The question is which of 9 crystals of space group I4/mmm reaches a maximum atomic spin moment of 0.85 μB, with a tolerance of 0.20 μB. Candidates are calculated individually with PBE+U in VASP. Earlier calculations provide the volume per atom of all candidates. They are collected in the table below.

| candidate | volume per atom (Å³) |
|---|---|
| La2GdV2C6 | 14.72 |
| Eu3Ti2O7 | 13.19 |
| SrCa2Mn2O6 | 13.20 |
| Ba2ZrVO6 | 13.89 |
| Sr2NbMnO6 | 13.04 |
| SrYFe2O5 | 13.07 |
| Sr3Li2V4O13 | 11.20 |
| GdMn4Zn8 | 15.76 |
| Eu2Cu6P5 | 15.85 |

Among crystals of space group I4/mmm, a larger volume per atom has mostly gone with a larger maximum atomic spin moment in earlier results. The choice of candidates follows this trend.

Eu2Cu6P5 is calculated first and gives 6.69 μB. Above target. Next is Sr2NbMnO6, chosen for its smaller volume per atom (13.04 Å³), with the result 3.78 μB. The result is too high, so the next candidate has a smaller volume per atom: Sr3Li2V4O13, at 11.20 Å³. It gives 0.86 μB. The result matches the target of 0.85 μB within the tolerance, so this crystal is the one sought.